Among 12 crystals that contain gallium, the one with a minimum direct gap of 4.66 eV is to be found, to within 0.10 eV. The candidates are calculated one at a time in GPAW with HSE06@PBE. The structures were not relaxed in these calculations. They had already been relaxed with r2SCAN.

For all candidates, the mean atomic mass is known in advance. It is given in the table below.

| candidate | structure | mean atomic mass (u) |
|---|---|---|
| AlGa4As5 | I-4 | 68.0 |
| Li4AlGa3O8 | P1 | 24.5 |
| Ga5In3N8 | P3m1 | 50.3 |
| AlGa3P2N2 | Cm | 40.8 |
| Al2GaIn2Sb5 | Cm | 96.2 |
| Al3Ga2InP6 | P31m | 43.4 |
| Al5GaN6 | P4/mmm | 24.1 |
| Al2GaInP4 | Cm | 45.3 |
| AlGaIn2S6 | P1 | 51.9 |
| GaInS3 | R3c | 56.1 |
| AlGa3In2N6 | P3m1 | 45.8 |
| CaGa2Te4 | Cccm | 98.6 |

The choice of candidates can be guided by earlier results for crystals that contain gallium. In those, the minimum direct gap was mostly smaller when the mean atomic mass was higher.

1. A value of 1.31 eV is obtained for GaInS3, the first candidate.
2. The result lies below the target. For this reason Al5GaN6 is taken next, as its mean atomic mass is lower (24.1 u). A value of 4.61 eV is obtained.

This crystal is therefore the one that was looked for, and the search is complete.